Problem: which of 15 crystals that contain tin has a minimum direct gap of 2.6 eV, within 0.1 eV? The minimum direct gap is calculated with r2SCAN in VASP, one candidate at a time. The crystal structures were relaxed beforehand with another method, PBE. Already available for every candidate is its mean atomic mass:

```
candidate           mean atomic mass (u)
Na2CdSnO4 (P-6m2)                     43
ZrHfSn2O6 (P4/mmm)                    60
BaSrZrSnO6 (F-43m)                    53
KLaSn2O6 (P4/mmm)                     51
RbKSn2I6 (P4/mmm)                    112
SnO2 (C222_1)                         50
Si5Ge8Sn3 (Pmm2)                      67
SiGe2SnO8 (P3)                        35
ZrSiSn2O8 (C2/m)                      40
MgSnO2 (Pm)                           44
MgSn4O5 (R3m)                         58
ZnSnO2 (I4mm)                         54
HfTi2Sn3O9 (P4mm)                     52
Si2Ge3SnN8 (Pm)                       36
SnSiO4 (P2)                           35
```

For crystals that contain tin, earlier results suggest that a higher mean atomic mass mostly comes with a smaller minimum direct gap. The candidates are picked with this in mind.

First comes KLaSn2O6. Its minimum direct gap is 2.4 eV. Since the value is too low, the search moves to a lower mean atomic mass. The choice is SnO2 (50 u), which gives 2.6 eV. This is the crystal that was looked for, so the search ends here.